The goal is to find the pressure at which the band gap of AlGaIn2O6 (R3) comes to 2.373 eV, give or take 0.010 eV. The tool for this is RPBE, run in GPAW 26.7.0. The crystal structures were relaxed beforehand with PBEsol. The calculations could be run only at 0, 2, 4, 6 and 8 GPa.

A first run at 0 GPa returns 2.297 eV. Starting at one end of the range gave a value below the target. The search can now only go in one direction. It continues with 4 GPa. The result there is 2.448 eV.

A straight line through the last two runs reaches the target at about 2.0 GPa. The nearest available setting is 2 GPa, which gives 2.372 eV. This result is close enough to the target of 2.373 eV. The search is over after three runs.